The aim is to find, among 16 crystals of four elements, one with a minimum optical phonon frequency of 94 cm⁻¹ within 4 cm⁻¹. Candidates are calculated one by one using PET-OMat-S+D3(BJ) in UPET 0.3.1. Values of bulk modulus from earlier calculations are available for all candidates:

```
candidate           bulk modulus (GPa)
BiSb3Te4Se2 (Pm)                 24.54
Mg3Zn3Te5S (P3m1)                45.50
YScInN3 (Imm2)                  172.56
Cu2WSe2S2 (P2)                   34.29
GaTlTeSe (P-6m2)                 27.37
Ti2GaPt2Sb (I-42d)              148.20
Hf2SnSe3S3 (Cm)                  38.88
Cs5SrCaP3 (I-4m2)                21.13
W2MoSeS5 (Cm)                    56.12
Ga2CdPbAs4 (I-42m)               54.88
YBiSe2S (R3m)                    30.53
ZnCdNCl (P3m1)                   47.21
K2MgFeF6 (C2/m)                  58.18
AlGa2BN4 (P-42m)                218.64
HfPtSe2S2 (Pm)                   42.46
WMoTeSe3 (Pmn2_1)                56.80
```

In earlier results for crystals of four elements, crystals whose bulk modulus is higher mostly have a minimum optical phonon frequency that is higher as well. This trend steers the search. The first candidate is Hf2SnSe3S3, with a calculated minimum optical phonon frequency of 41 cm⁻¹. Since the value is too low, Ti2GaPt2Sb is tried next because of its higher bulk modulus of 148.20 GPa. Its result is 91 cm⁻¹. That matches the target within the tolerance, and the search stops.